Screening crystals that contain indium for a chosen effective hole mass

We are looking for an effective hole mass of 0.339 mₑ, within 0.009 mₑ, among 9 crystals that contain indium. The effective hole mass is calculated for one crystal at a time, with GLLB-SC in GPAW. Before these calculations, the crystal structures had been relaxed with PBE+D3(BJ).

The table below lists the band gap of each candidate, known from earlier calculations.

```
candidate    structure  band gap (eV)
InBiSe3            R3m           1.24
Ga2In6Se5S3       P3m1           1.10
AlInSe2             Cm           2.05
GaInSeS           P3m1           1.45
GaIn3Se3S         P3m1           1.07
GaInSe2         P6_3mc           0.97
In2SeS           P-6m2           1.21
YInSe2S            R3m           2.35
GaInTeSe            Cm           0.76
```

Earlier results for crystals that contain indium show that those with a larger band gap mostly have a larger effective hole mass. We use this to guide the choice.

1. Starting with GaInSe2, we get 0.212 mₑ.
2. Since the result is too low, GaInSeS comes next. Its band gap of 1.45 eV is larger. The calculation gives 0.333 mₑ.

This crystal meets the target, and we have found it after two runs.